For Zn2SeS (P-4m2), we search for the biaxial strain in the (001) plane that brings the band gap to 1.497 eV, accepting any result within 0.010 eV. All runs use PBEsol in VASP. Runs are available at 0, +1.5, +3 and +4.5 % and at no other settings.

The first run, at +4.5 %, gives 1.268 eV. With the starting setting at the edge of what is available and its result below the target, the search can only proceed in one direction. It moves to +1.5 %, where the calculation returns 1.491 eV. The result is close enough to the target of 1.497 eV, and no further runs are needed.